Screening crystals that contain niobium for a target elastic constant C13

Which of 15 crystals that contain niobium has an elastic constant C13 of 230.85 GPa, within 3.00 GPa? We calculated the elastic constant C13 with PBEsol in VASP, one candidate at a time.

The formation energy of each candidate, known from earlier calculations, is listed in the following table.

| candidate | structure | formation energy (eV/atom) |
|---|---|---|
| K2TaNbO6 | P4/mmm | −2.70 |
| CsLiNb2O6 | P4/mmm | −2.44 |
| TiNbRu6 | P4/mmm | −0.15 |
| NbAl3Ni2 | P4/mmm | −0.57 |
| Cs2TaNbO6 | P4/mmm | −2.46 |
| Ba2ZrNbO6 | P4/mmm | −3.17 |
| ScNbSiGeO8 | I-4m2 | −2.70 |
| CaNbNO2 | P4mm | −2.35 |
| KNbS3 | R3m | −1.00 |
| NbC | WC type | −0.21 |
| NbPdSi | P-62m | −0.70 |
| NbAl | I4_1/amd | −0.24 |
| NbAlMoC | P-6m2 | −0.41 |
| Nb2VCN2 | I4/mmm | −0.99 |
| HfNbO4 | P-4m2 | −3.04 |

For crystals that contain niobium, earlier results indicate that the elastic constant C13 is mostly higher where the formation energy is higher. The search made use of this relation.

The search started with CsLiNb2O6, whose elastic constant C13 comes out as 82.91 GPa. The value lies below the target. The next candidate, TiNbRu6, has a higher formation energy of −0.15 eV/atom and gives 230.54 GPa. This agrees with the target of 230.85 GPa within the tolerance, so this crystal is the one sought, identified after two runs.